The minimum direct gap of MgS (rock salt) as a function of shear strain ε_xy

The search concerns MgS (rock salt) and asks which shear strain ε_xy brings its minimum direct gap to 4.61 eV, within 0.01 eV. The answer is obtained from r2SCAN calculations in the unnamed plane-wave code. Calculations are available only at 0, +0.29, +0.57, +0.86, +1.14, +1.43, +1.71 and +2 %.

The first run, at 0 %, gives 4.64 eV.

A value that is too high at the very edge of the range leaves only one direction open. Accordingly, +0.86 % is tried next, with a result of 4.55 eV.

A straight line through the two most recent results suggests the target near +0.29 %. The closest available setting is at +0.29 %, and there the value is 4.61 eV.

The value is thus close enough to the target of 4.61 eV, and the search concludes.

The runs described above are listed below in the order in which they were carried out.

| strain (%) | minimum direct gap (eV) |
|---|---|
| 0 | 4.64 |
| 0.86 | 4.55 |
| 0.29 | 4.61 |